Screening crystals with the rock-salt structure by density

For 12 crystals with the rock-salt structure, BLYP calculations in GPAW determine the density one crystal at a time until one matches 6.07 g/cm³ within 0.10 g/cm³.

Below, we list the mean atomic mass that is already known for each candidate.

```
candidate  mean atomic mass (u)
HfC                       95.25
PbSe                     143.09
CoO                       37.47
PbTe                     167.40
NiO                       37.35
SnSe                      98.84
ScAs                      59.94
KBr                       59.50
ZrS                       61.64
InPd                     110.62
PbS                      119.63
TiTe                      87.73
```

This trend holds for crystals with the rock-salt structure in earlier results: as the mean atomic mass gets higher, the density mostly gets higher. It guides which candidate comes next. KBr comes first and gives a density of 2.50 g/cm³. Too low, so we choose PbS, whose mean atomic mass is higher at 119.63 u. Its result is 6.87 g/cm³. A straight line through the last two results puts the target at a mean atomic mass of about 108.62 u. Among the remaining candidates, InPd comes nearest (110.62 u), and it gives 8.29 g/cm³. The rule of thumb fails for InPd, whose result moves away from the target. Other factors besides the mean atomic mass matter. Since the value is too high, we move to a lower mean atomic mass and calculate ZrS (61.64 u), which yields 5.46 g/cm³. The result falls short of the target. We pick TiTe, with a higher mean atomic mass of 87.73 u, and obtain 6.07 g/cm³. With this result inside the tolerance, the search is complete.